Which of 10 crystals of space group R-3m has a maximum zone-centre phonon frequency without LO shift of 395.4 cm⁻¹, within 20.0 cm⁻¹? We calculate the maximum zone-centre phonon frequency without LO shift with PBEsol in the unnamed plane-wave code, one candidate at a time. The table below gives the bulk modulus for each candidate, taken from earlier calculations.

```json
[
  {"candidate": "SrSi2", "bulk modulus (GPa)": 60.3},
  {"candidate": "ScNbC2", "bulk modulus (GPa)": 239.4},
  {"candidate": "Y2C", "bulk modulus (GPa)": 62.7},
  {"candidate": "RePbF6", "bulk modulus (GPa)": 64.2},
  {"candidate": "Pb8Te4SeS3", "bulk modulus (GPa)": 51.0},
  {"candidate": "Zr3Mo2", "bulk modulus (GPa)": 137.7},
  {"candidate": "CdCoO2", "bulk modulus (GPa)": 173.8},
  {"candidate": "NbAuN2", "bulk modulus (GPa)": 215.3},
  {"candidate": "Ta2Al3Cu", "bulk modulus (GPa)": 172.5},
  {"candidate": "AgSnBi", "bulk modulus (GPa)": 43.8}
]
```

Earlier results show that, for crystals of space group R-3m, the maximum zone-centre phonon frequency without LO shift is mostly higher where the bulk modulus is higher. This is the rule we use to pick candidates.

1. We begin with NbAuN2, which gives 739.0 cm⁻¹.
2. We are too high, which points to a crystal with a lower bulk modulus. With 64.2 GPa, RePbF6 fits, and it gives 617.5 cm⁻¹.
3. The value lies above the target, so we turn to AgSnBi, whose bulk modulus of 43.8 GPa is lower. It comes out at 160.2 cm⁻¹.
4. A linear estimate from the last two results suggests a bulk modulus of roughly 54.3 GPa. Pb8Te4SeS3, with 51.0 GPa, is the nearest candidate left, and its result is 162.1 cm⁻¹.
5. Too low. The next candidate should have a higher bulk modulus, so we pick Y2C, with 62.7 GPa, and get 395.8 cm⁻¹.

With that, this crystal meets the target of 395.4 cm⁻¹, and no further candidates need checking.